Screening of films with (110) faces for a target ionisation energy

To identify which of 13 films with (110) faces reaches an ionisation energy of 4.8 eV within 0.2 eV, the ionisation energy is calculated candidate by candidate with PBE as implemented in CP2K. Prior to these calculations, the structures were relaxed with PBEsol. Values of the band gap are available from earlier calculations for all candidates and are collected in the table below.

\begin{tabular}{lrrr}
\hline
candidate & crystal structure & film & band gap (eV) \\
\hline
Ta2O5(110) & Cmmm & 3.7 Å & 2.88 \\
AlSb(110) & zinc blende & 13.1 Å & 0.65 \\
Cs2TiBr2Cl4(110) & Imm2 & 6.0 Å & 1.93 \\
ScTaO4(110) & I4\_1md & 9.5 Å & 3.71 \\
HfTiO4(110) & I4\_1md & 7.1 Å & 2.59 \\
ScAlN2(110) & P4/mmm & 10.7 Å & 1.31 \\
Pb5TeS4(110) & I4/m & 20.1 Å & 0.57 \\
InAs(110) & – & 13 Å, As at the surface & 0.58 \\
HgS(110) & zinc blende & 16.6 Å & 0.30 \\
GaP(110) & zinc blende & 15.4 Å & 1.10 \\
Ge(110) & Ia-3 & 7.4 Å, H-capped & 0.56 \\
GeSe2(110) & I-42d & 12.2 Å & 1.41 \\
Sc2AlGaN4(110) & P4/mmm & 8.7 Å & 0.49 \\
\hline
\end{tabular}

In earlier results for films with (110) faces, crystals with a larger band gap were mostly found to have a higher ionisation energy, and this was taken into account in choosing the next candidate.

The first candidate is GeSe2(110), for which an ionisation energy of 5.9 eV is obtained.

The value is too high, and Ge(110), having a smaller band gap of 0.56 eV, is therefore examined. It gives 4.5 eV.

A linear estimate from the two most recent results suggests a band gap of roughly 0.74 eV. The closest candidate left is AlSb(110), at 0.65 eV, which yields 4.9 eV.

This crystal meets the target within the tolerance and is thus the one being looked for.